### Density of SiGeO4 (P321) as a function of biaxial strain in the (0001) plane

The biaxial strain in the (0001) plane giving SiGeO4 (P321) a density of 2.634 g/cm³ (within 0.009 g/cm³) is sought. Each run uses PBEsol in Quantum ESPRESSO 7.5. Runs are available only at -2, -1, 0, +1 and +2 %.

Run 1, at 0 %: 2.720 g/cm³. Because stretching a crystal usually lowers its density, a value that is too high calls for a step toward +1 %. Run at +1 %: 2.674 g/cm³.

Estimate by straight line: +1.9 %. Next run at +2 %: 2.629 g/cm³. That meets the tolerance. No further runs needed.